## Finding a suitable effective electron mass among crystals that contain oxygen

This page records a search among 12 crystals that contain oxygen for an effective electron mass of 0.666 mₑ (tolerance 0.020 mₑ). Each candidate was calculated individually with LDA as implemented in GPAW. The geometries were taken from an earlier relaxation performed with PBEsol.

The minimum direct gap of each candidate is known from earlier calculations and is listed in the table below.

```
candidate,structure,minimum direct gap (eV)
CsPTeH2O3,Cm,2.55
AgCNO,R3m,1.60
SiGeSn2O8,Cmmm,1.17
SrLaGaO4,I4mm,3.47
ZnSnO3,R-3,1.41
HfTiPb2O6,R3m,2.61
RbClO4,P4_2/nmc,5.42
ScAgO2,P6_3/mmc,2.74
AlGaO3,Pmn2_1,2.47
Si2GePbO8,C2/m,1.30
AlGa2InO6,Cm,1.93
ScInO3,R3m,2.23
```

In earlier results for crystals that contain oxygen, crystals with a larger minimum direct gap have mostly shown a larger effective electron mass. This observation is used to choose among the candidates. Starting with AlGa2InO6, the result is 0.238 mₑ. The next candidate is SrLaGaO4, selected for its larger minimum direct gap of 3.47 eV, since the previous value was too low. Its result is 0.658 mₑ. Since the value is within the tolerance, this crystal is identified as the one sought, and no further candidates need to be examined.